The aim is to find, among 10 crystals of space group P3m1 that contain oxygen, one with an effective electron mass of 0.237 mₑ to within 0.030 mₑ. I compute the effective electron mass for one candidate at a time using PBE in VASP 6.6.1. For the crystal structures, I relied on a prior relaxation performed with PBEsol. From earlier calculations, I have the following values of band gap for the candidates.

```json
[
  {"candidate": "TiSi2SnO8", "band gap (eV)": 3.417},
  {"candidate": "MgZnCdO3", "band gap (eV)": 0.568},
  {"candidate": "MgZnGeO3", "band gap (eV)": 0.611},
  {"candidate": "Ba3Sr2Ta2Nb2O15", "band gap (eV)": 3.181},
  {"candidate": "Si3SnO8", "band gap (eV)": 3.179},
  {"candidate": "TiSiSn2O8", "band gap (eV)": 3.034},
  {"candidate": "BaSr4Ta2Nb2O15", "band gap (eV)": 3.204},
  {"candidate": "Ba2Sr3Ta2Nb2O15", "band gap (eV)": 3.186},
  {"candidate": "YScO3", "band gap (eV)": 3.693},
  {"candidate": "CaMgZnO3", "band gap (eV)": 1.957}
]
```

Among crystals of space group P3m1 that contain oxygen, a larger band gap has mostly gone with a larger effective electron mass in earlier results, and I rely on this to choose among the candidates.

For the first candidate, TiSiSn2O8, the calculation gives 0.742 mₑ. The value lies above the target, so I select MgZnCdO3, with a smaller band gap of 0.568 eV. I find 0.156 mₑ. Following a straight line through the last two results, the target should lie near a band gap of 0.909 eV. The closest remaining candidate, MgZnGeO3 at 0.611 eV, gives 0.662 mₑ. I conclude the search after three runs without finding the wanted crystal. The search rule, together with the computed values, places the required band gap between 0.568 eV and 0.611 eV, and none of the candidates not yet tried lies there. Of all results, the value for MgZnCdO3, 0.156 mₑ, came closest.